# A search by defect formation energy among point defects in crystals that contain niobium

We search 12 point defects in crystals that contain niobium for one whose defect formation energy equals 7.74 eV within 0.20 eV. Each candidate in turn gets a calculation with PET-OMat-S in UPET. The following table collects the maximum shift of a host atom of the candidates, as earlier calculations give it.

```
candidate   crystal structure                                                                         defect  max. shift of a host atom (Å)
Ti2Ta3NbC6                 Pm                                     Ta vacancy (site 1 of 3), cell of 23 atoms                          0.062
TaNb2CN2                P-6m2  Nb-on-Ta antisite, +1.5% biaxial strain in the (0001) plane, cell of 24 atoms                          0.021
Zr3NbC4                  R-3m                                     Zr vacancy (site 1 of 2), cell of 31 atoms                          0.085
Nb6InSn                  Pm-3                                                   In vacancy, cell of 31 atoms                          0.104
Ti2TaNbSi8                 Cm                                            Nb-on-Ti antisite, cell of 24 atoms                          0.036
NbAlCo2               Heusler                                                   Nb vacancy, cell of 31 atoms                          0.052
NbW2MoSi8                P2/m                                      W vacancy (site 1 of 2), cell of 23 atoms                          0.035
YNbMo4                  F-43m                                             Y-on-Nb antisite, cell of 24 atoms                          0.055
Nb2Al                P6_3/mmc                             Al-on-Nb antisite (11-fold site), cell of 36 atoms                          0.045
TiNb2VN4                P-3m1                                                    V vacancy, cell of 31 atoms                          0.114
TiNb3Al2C2               P3m1                            C vacancy (next to 3 Nb and 3 Ti), cell of 31 atoms                          0.065
Ta5NbN6                  Pmm2                              Nb-on-Ta antisite (site 1 of 3), cell of 24 atoms                          0.015
```

The choice follows a trend from earlier results for point defects in crystals that contain niobium: those with a larger maximum shift of a host atom mostly have a higher defect formation energy.

The first candidate, the W vacancy in NbW2MoSi8, gives 3.68 eV.

The value falls short, so the search moves to a larger maximum shift of a host atom. The Zr vacancy in Zr3NbC4, at 0.085 Å, returns 7.66 eV.

The Zr vacancy in Zr3NbC4 reaches 7.66 eV, close enough to 7.74 eV, and so ends the search after two runs.